We look for the biaxial strain in the (0001) plane that brings the density of CdPbTeSe (R3m) to 7.967 g/cm³, within 0.009 g/cm³, using PBEsol calculations in GPAW 26.7.0. The accessible settings are limited to 0, +1, +2 and +3 %.

A first run at +2 % yields 7.839 g/cm³.

So far the value is too low, and stretching a crystal usually lowers its density. Hence the next run uses 0 %. Result: 7.966 g/cm³.

This lies within the tolerance of the target, so no further run is needed. Total: two runs.